Calculations with PET-OMat-S in UPET are used to find the biaxial strain in the (0001) plane at which MoN (P6_3mc) has an in-plane stress of -5.3 GPa. A deviation of up to 1.0 GPa is accepted. The search is limited to the settings -2, -1, +1 and +2 %, since runs are possible there and nowhere else.

At +2 %, the first value is 9.6 GPa.

The current result is too high, and more stretching needs more tensile stress. The search therefore continues with -1 %, which gives -5.1 GPa.

This is within the tolerance. The search is complete.